**In search of the right pressure: the mean nearest-neighbour distance of Ru (hcp)**

The aim here is to find the pressure at which Ru (hcp) attains a mean nearest-neighbour distance of 2.625 Å, to within 0.001 Å. The answer comes from calculations with PBEsol, run in VASP. Calculations are available only at the following settings: 0, 3, 6 and 9 GPa.

Starting at 0 GPa gives a value of 2.632 Å. It is well established that pressure usually brings the atoms closer together. As the current result was too high, the setting 6 GPa was the sensible next choice, and it returned 2.618 Å. Drawing a straight line through the last two points places the target near 3.0 GPa. The run is made at 3 GPa, the nearest possible setting, and returns 2.625 Å. This meets the target within the tolerance, and three runs were needed in all.